The minimum direct gap is to be calculated, candidate by candidate, for 11 crystals that contain indium until one matches 2.575 eV within 0.090 eV. All runs use G0W0@PBE in VASP. Before the calculations, each crystal structure was relaxed with PBE. The following table gives the known mean atomic mass of every candidate.

```
candidate          mean atomic mass (u)
InAlSb2 (R3m)                        96
Sc3GaIn2N6 (R3)                      43
ScAlGaInS6 (R3)                      45
ScInO3 (P6_3/mmc)                    42
Al2InSb3 (P3m1)                      89
YAl2InN4 (Pm)                        39
GaIn2BN4 (Pm)                        46
Al3InAs4 (P-4m2)                     62
GaInBN3 (P3m1)                       40
Sc3InN4 (P4/mmm)                     38
Al3InO6 (R3)                         29
```

Among crystals that contain indium, previous calculations indicate that those with a higher mean atomic mass tend to have a smaller minimum direct gap. The search uses this trend.

Starting with ScInO3, we obtain a minimum direct gap of 3.319 eV. Since the value lies above the target, we choose ScAlGaInS6, a crystal with a higher mean atomic mass (45 u). It returns 2.635 eV. The search concludes with this crystal, which matches the target.